This report covers a search for the thickness of a film with (11-20) faces that gives AlBN2 (P3m1) a mean nearest-neighbour distance of 1.5948 Å within 0.0020 Å, based on PET-OMAD-S+D3(BJ) calculations in UPET. Calculations are restricted to the settings 5.7, 7.1, 8.6 and 10 Å.

The first run, at 7.1 Å, gives 1.5891 Å. Too low. With one point the trend is unknown, so 5.7 Å is tried next, giving 1.5433 Å. Moving the other way, to 8.6 Å, gives 1.5896 Å. The last step went the right way but not far enough. The next run, at 10 Å, gives 1.5951 Å. That meets the target of 1.5948 Å within the set tolerance, so no further runs are needed.